## NbMoN2 (P-3m1): reaching a set mean nearest-neighbour distance by adjusting strain along [0001] under uniaxial stress

My target is a mean nearest-neighbour distance of 2.155 Å for NbMoN2 (P-3m1), with a tolerance of 0.001 Å. I vary the strain along [0001] under uniaxial stress and calculate each setting with PBEsol in VASP. I can only run calculations at the following settings: -4.5, -3, -1.5 and 0 %.

My first calculation was at 0 %. The result is 2.178 Å. The value so far was too high. Since stretching a crystal usually moves its atoms apart, I moved to -1.5 %, on the side this points to, and obtained 2.170 Å. Fitting a line to the last two runs puts the target at about -4.3 %, so I went to -4.5 % as the nearest setting. It gives 2.155 Å. Since this is within the tolerance, no further runs were needed.